Exercise: setting the band gap of CaZn2CdO4 (Amm2) by changing the biaxial strain in the (010) plane

The goal is to find the biaxial strain in the (010) plane that brings the band gap of CaZn2CdO4 (Amm2) to 0.805 eV, with a tolerance of 0.020 eV. Each run is a vdW-DF-C09 calculation in SIESTA. Keep in mind that runs exist for -1.5, 0, +1.5 and +3 % only.

The first run, at 0 %, gives 0.860 eV. Too high so far. Since one run says nothing about the direction, we add a run at −1.5 %. It gives 0.912 eV. The linear estimate from the last two runs is about +1.6 %. Of the available settings, +1.5 % is nearest. It gives 0.770 eV. So 0 % and +1.5 % bracket the target of 0.805 eV, yet neither result is close enough. The nearer one is +1.5 %, giving 0.770 eV. If we draw a straight line between the two results, it reaches the target at roughly +0.9 %.